The biaxial strain in the (0001) plane is sought at which Ba3Sc2HfO9 (P-3m1) has a strain normal to the plane of 0.85 % (tolerance 0.08 %). Runs are done with r2SCAN in VASP 6.6.1. Only -1, -0.5, +0.5 and +1 % are available as settings for the runs.

Starting at +1 %, the result is −0.82 %.
Status: the value is too low. It is known that a crystal that is stretched in a plane usually gets thinner across it. Setting +0.5 % lies on the side this indicates, and its result is −0.42 %.
By a linear estimate the target lies at about −1.09 %. The nearest setting, −1 %, is run next and gives 0.86 %.
This is within tolerance of the target, and the search ends.